Using r2SCAN in VASP 6.6.1, we look for the biaxial strain in the (001) plane that brings the in-plane stress of HfTiW2O8 (P2/m) to −2.8 GPa, within 0.6 GPa. Now, runs can be done at -2.4, -1.2, +1.2 and +2.4 %, but not at any other setting.

The first run is at −2.4 %, and it comes out at −6.1 GPa. The value so far is too low, and since more stretching needs more tensile stress, the next setting to try is +1.2 %, which gives 3.1 GPa. The linear estimate from the last two runs is about −1.1 %. We take −1.2 %, as close as we can get, which gives −3.0 GPa. That is close enough, and with three runs made the search is finished.